Finding a crystal with a set effective electron mass among crystals that contain arsenic

Using PBE in Quantum ESPRESSO 7.5, we calculate the effective electron mass of 12 crystals that contain arsenic one by one until a value of 0.44 mₑ, within 0.01 mₑ, turns up.

Earlier calculations give the following values of minimum direct gap for the candidates:

```
candidate	structure	minimum direct gap (eV)
K2CuAs	Cmcm	1.2
AlIn3As2P2	R3m	0.3
KCa4AsO3	P-6m2	1.6
NbPbAsO6	P312	1.3
Ga5AsP4	I-4m2	1.2
Al4Ga3As6P	Cm	1.2
Ga6AsP5	C2	1.3
Y2Mg3As4	P-43m	1.7
Al6GaAs7	R3m	1.2
Al5Ga2As5P2	R3m	1.1
AlGa5As3P3	Pm	1.0
Al5AsP3N	Cm	0.3
```

Earlier results for crystals that contain arsenic point to a trend. A larger minimum direct gap mostly comes with a larger effective electron mass, so we pick candidates accordingly. The first candidate is Al5AsP3N, with an effective electron mass of 0.20 mₑ. The result is below the target, which points to a crystal with a larger minimum direct gap. For AlGa5As3P3, with a minimum direct gap of 1.0 eV, the value obtained is 0.07 mₑ. The rule of thumb fails for AlGa5As3P3, whose result moved away from the target. The minimum direct gap alone does not settle it, so we keep going. Because the result is too low, Y2Mg3As4 is calculated next. Its minimum direct gap of 1.7 eV is larger, and it yields 0.44 mₑ. This crystal meets the target, and the search ends after three runs.